## The strain along [100] under uniaxial stress that gives HfO2 (Pca2_1) a chosen mean nearest-neighbour distance

The aim is to find the strain along [100] under uniaxial stress at which the mean nearest-neighbour distance of HfO2 (Pca2_1) reaches 2.053 Å, within 0.001 Å. Calculations with CHGNet 0.3.0+D3(BJ) in the chgnet package answer this. The set of possible settings was limited to 0, +1, +2 and +3 %.

The first run, at 0 %, gives 2.058 Å. Since the first setting lies at one end of the range, a result that is too high leaves only one side open. The search moves to +1 %. This run gives 2.056 Å. The last change helped but was not enough. The next setting is +2 %, which gives 2.053 Å. This is close enough to the target value of 2.053 Å. The search therefore ends.